Using PET-OMat-S in UPET 0.3.1, we calculate the lattice parameter a of CdSe (zinc blende) at several settings of the pressure, looking for the one that gives 6.139 Å within 0.008 Å. Runs are available at 0, 1.5, 3 and 4.5 GPa and at no other settings.

Starting at 4.5 GPa, the calculation returns 6.038 Å. Our current value is too low. Because pressure usually shortens the lattice parameters, the next run uses 1.5 GPa, and the result is 6.143 Å. This result is close enough to the target, so the search stops after two runs. An interpolation between the runs puts the exact target of 6.139 Å at about 1.61 GPa.